This search covers 14 crystals of three elements. It looks for a bulk modulus of 90.67 GPa, within 6.00 GPa. Each run is a PBEsol calculation in VASP for a single candidate. Input data: the mean nearest-neighbour distance of each candidate, from earlier calculations.

| candidate | structure | mean nearest-neighbour distance (Å) |
|---|---|---|
| ZrGeN2 | P4/mmm | 2.267 |
| Y3Al4Ni | Im-3m | 2.988 |
| In3SbAs2 | P3m1 | 2.664 |
| Mg3ZnSe4 | Pm-3m | 2.704 |
| ZrPb2O6 | P-3m1 | 2.233 |
| Al4As3P | Cm | 2.417 |
| LiHfPd2 | Heusler | 2.726 |
| Ga4Sb3P | Amm2 | 2.507 |
| Zn3HgSe4 | P-43m | 2.476 |
| Al4GaP5 | Imm2 | 2.365 |
| YAlN2 | R-3m | 2.201 |
| Al2AsP | Pmn2_1 | 2.390 |
| W3PN2 | R32 | 2.184 |
| In2BiAs | P-4m2 | 2.732 |

The choice of candidates relies on earlier results for crystals of three elements. There, the bulk modulus mostly falls as the mean nearest-neighbour distance rises. Those with a larger mean nearest-neighbour distance mostly have a lower bulk modulus.

The first candidate is ZrGeN2. Its bulk modulus comes out as 198.60 GPa. The last result is too high. A crystal with a larger mean nearest-neighbour distance is next. This is In3SbAs2, with a mean nearest-neighbour distance of 2.664 Å. It gives 50.03 GPa. A straight line through the last two results puts the target at a mean nearest-neighbour distance of about 2.555 Å. Among those left, Ga4Sb3P comes nearest, at 2.507 Å. It gives 56.90 GPa. The result falls short. The search moves to a smaller mean nearest-neighbour distance. The candidate is Al2AsP, at 2.390 Å. The result is 79.35 GPa. The last two results define a straight line. It reaches the target near a mean nearest-neighbour distance of 2.331 Å. Al4GaP5 is the nearest candidate left, at 2.365 Å. It gives 86.50 GPa. This crystal is the one sought. The search ends after five runs.